**Finding the strain along [100] under uniaxial stress that gives Al2CuRu (Cmme) a target volume per atom**

We look for the strain along [100] under uniaxial stress at which Al2CuRu (Cmme) has a volume per atom of 12.95 Å³, within 0.02 Å³, and run PBEsol calculations in VASP to find it. For this question, the data set offers runs at -2.4, -1.2, 0, +1.2 and +2.4 % and nowhere else.

The first run, at 0 %, gives 13.13 Å³.

The current value is too high, and stretching a crystal usually gives it more volume. The search therefore continues with −2.4 %, where it finds 12.96 Å³.

With this result inside the tolerance, the search is complete.